Candidates from a set of 11 crystals of space group I4/m are calculated in turn, with r2SCAN in the unnamed code, until one has a longitudinal speed of sound within 0.20 km/s of 3.42 km/s.

Earlier calculations give the mean nearest-neighbour distance for every candidate. The values are as follows.

```
candidate,mean nearest-neighbour distance (Å)
Au4W,2.83
Co4W,2.44
YSc4N5,2.22
CrPd4,2.74
ThIn4C4,2.28
Nb5Se4,2.64
CdSn4Se5,2.88
ThAl4C4,2.07
Cu4W,2.50
Ni4W,2.51
TaAg4,2.84
```

Among crystals of space group I4/m, a larger mean nearest-neighbour distance has mostly gone with a lower longitudinal speed of sound in earlier results. The choice of candidates follows this.

ThIn4C4 is calculated first and gives a longitudinal speed of sound of 4.82 km/s. A value above the target calls for a larger mean nearest-neighbour distance. The choice is Ni4W, whose mean nearest-neighbour distance is 2.51 Å, and its result is 5.74 km/s. The value for Ni4W went against the rule of thumb, away from the target. This shows that the mean nearest-neighbour distance does not account for everything. The search carries on. Since the value is too high, the search moves to a larger mean nearest-neighbour distance. CdSn4Se5, with 2.88 Å, gives 3.61 km/s. The target was 3.42 km/s. This crystal meets it within the tolerance, so the search stops here.